Using r2SCAN in the unnamed plane-wave code, we look for the strain along [001] under uniaxial stress at which the band gap of ZnHgSe2 (Cm) equals 0.34 eV to within 0.01 eV. Keep in mind that calculations are available only at -1, 0, +1 and +2 %, so the answer has to be one of these settings.

Starting at 0 %, we find 0.40 eV. This is too high, and one run does not tell us which way to go. A second run at +2 % gives 0.34 eV. This meets the target of 0.34 eV within the tolerance, so no further runs are needed.